Target: a formation energy of -0.3287 eV/atom for Al2In3As5 (Imm2), to within 0.0010 eV/atom. Variable: share of As replaced by P. Calculations: PBE, VASP 6.6.1. Calculations are available only at 0, 20, 60, 80 and 100 %.

The search begins at 0 % with a result of -0.3258 eV/atom. Run 1 was placed at a boundary setting and returned a value above the target. All remaining candidates lie on one side of it. The next run, at 60 %, returned -0.3502 eV/atom.

The target lies between the results at 0 % and 60 %, so the next run is at 20 %, between the two. It gives -0.3290 eV/atom. This is within the tolerance of the target, and the search ends. An interpolated estimate of the setting for exactly -0.3287 eV/atom is 18.1 %.

Runs are tabulated below in the sequence in which they were performed.

```
share replaced (%)  formation energy (eV/atom)
0                                      -0.3258
60                                     -0.3502
20                                     -0.3290
```